Which of the germanium-doped crystals has the wanted substitution energy

This search runs through 17 germanium-doped crystals, one calculation at a time, until one has a substitution energy of 2.2 eV, within 0.1 eV. All calculations use PET-MAD-S 1.6 in UPET 0.3.1. Earlier calculations already provide the change in volume per atom of each candidate, as listed below.

| candidate | crystal structure | defect | change in volume (%) |
|---|---|---|---|
| GaInAs2 | P-4m2 | Ge-doped, cell of 32 atoms | -0.9 |
| NiPt3Si4 | Pm | Ge-doped, cell of 32 atoms | 0.6 |
| VGaC2 | P3m1 | Ge-doped, cell of 32 atoms | -0.4 |
| TaMoCN | R3m | Ge-doped, cell of 28 atoms | 4.7 |
| Ti2CN | P4/mmm | Ge-doped, cell of 32 atoms | 3.8 |
| AlGa2InAs4 | Pm | Ge-doped, cell of 32 atoms | 0.4 |
| NbMo3As4 | Pm | Ge-doped, −1% biaxial strain in the (001) plane, cell of 32 atoms | 0.0 |
| Al2AsP | P-4m2 | Ge-doped, cell of 32 atoms | 0.4 |
| Cu3AsS4 | I-42m | Ge-doped, cell of 32 atoms | -0.3 |
| Al7AgPt5Ru2 | Cm | Ge-doped, cell of 45 atoms | 0.0 |
| Al5Mo | R-3c | Ge-doped, cell of 36 atoms | 0.0 |
| ZnAl2 | Immm | Ge-doped, cell of 27 atoms | 0.5 |
| AlP | NiAs type | Ge-doped, cell of 72 atoms | 0.2 |
| GaTe | rock salt | Ge-doped, cell of 54 atoms | 0.2 |
| InSnO4 | I-4m2 | Ge-doped, cell of 30 atoms | -2.5 |
| Al3Sb2P | Imm2 | Ge-doped, cell of 30 atoms | 1.0 |
| B5As2P3 | Imm2 | Ge-doped, cell of 30 atoms | 1.1 |

For germanium-doped crystals, earlier results suggest a useful rule: where the change in volume per atom is larger, the substitution energy is mostly higher too. This helps decide which candidate to try. For Ge-doped Al5Mo, tried first, the substitution energy is 0.7 eV. Too low, so we move to a larger change in volume per atom. The choice is Ge-doped B5As2P3, whose change in volume per atom is 1.1 %, and its result is 2.1 eV. With this, the target of 2.2 eV is met within the tolerance, and the search among the crystals is over.